**Searching sheets that contain bromine for a given in-plane Young's modulus**

There are 9 sheets that contain bromine to choose from, and the goal is an in-plane Young's modulus of 108 N/m within 1 N/m. Candidates are calculated in turn with SevenNet-l3i5 in SevenNet. Earlier calculations give the mean nearest-neighbour distance for every candidate, listed below.

| candidate | mean nearest-neighbour distance (Å) |
|---|---|
| PbIBr | 3.1497 |
| CoBrCl | 2.5031 |
| BaIBr | 3.3470 |
| GeIBr | 2.9223 |
| FeBrCl | 2.5166 |
| SrIBr | 3.1706 |
| ZrHfBr2N2 | 2.4006 |
| NiBrCl | 2.4565 |
| SnIBr | 3.0892 |

For sheets that contain bromine, earlier results link a larger mean nearest-neighbour distance to a lower in-plane Young's modulus in most cases. This is used to pick the next candidate. First up is GeIBr. Its in-plane Young's modulus comes out at 25 N/m. The result is below the target, so I moved to a crystal with a smaller mean nearest-neighbour distance, namely ZrHfBr2N2 at 2.4006 Å. It gives 109 N/m. That matches the target within the tolerance, so the search stops with this crystal.